### Finding the biaxial strain in the (0001) plane at which In4Te2SeS (P3m1) reaches a given strain normal to the plane

Here it is shown how the biaxial strain in the (0001) plane can be found at which the strain normal to the plane of In4Te2SeS (P3m1) equals -0.553 % to within 0.100 %. Each run is a calculation with PET-MAD-S 1.6+D3(BJ) in UPET. For this question, the settings at which runs can be carried out are -1.5, -0.75, +0.75 and +1.5 %, and no others.

The first run is made at -0.75 %, and a value of 0.533 % is obtained. The result obtained so far is too high. This can be corrected by using the fact that a crystal that is stretched in a plane usually gets thinner across it. On that basis +1.5 % is chosen, giving -1.145 %. A straight line through the last two runs reaches the target at about +0.71 %. The nearest setting available is +0.75 %, where -0.549 % is obtained. The target is therefore met within the tolerance, and the search ends here after three runs.